The question is at which strain along [001] under uniaxial stress the volume per atom of InAg7AuSn (Pm) reaches 18.219 Å³, within 0.008 Å³. Calculations with PBEsol in VASP answer it. Runs are available only at -0.8, 0, +0.8 and +1.6 %.

The search starts at 0 %. The result is 18.166 Å³. So far the result is too low. Because stretching a crystal usually gives it more volume, the search moved to +1.6 %. That run gave 18.240 Å³. From a straight line through the last two runs, the target lies at about +1.15 %. At +0.8 %, the nearest setting, the result is 18.202 Å³. No setting meets the target of 18.219 Å³. The two neighbouring settings +0.8 % and +1.6 % give results on either side of it. Both miss the tolerance. The best available setting is +0.8 %, which gives 18.202 Å³. Linear interpolation puts the target near +1.16 %.